### Setting the lattice parameter a of Si6GeSn (P-42m) by means of pressure

This section looks for the pressure that gives Si6GeSn (P-42m) a lattice parameter a of 5.6936 Å, within 0.0020 Å. All runs use GFN1-xTB in tblite 0.8.0. Calculations are available only at 0, 0.5, 1, 1.5 and 2 GPa.

Run 1 is at 0 GPa and gives 5.7042 Å. A result that is too high calls for a change of setting. The change is chosen because pressure usually shortens the lattice parameters. 0.5 GPa is taken next. It yields 5.6925 Å. The target of 5.6936 Å is reached within the tolerance. The search ends after two runs.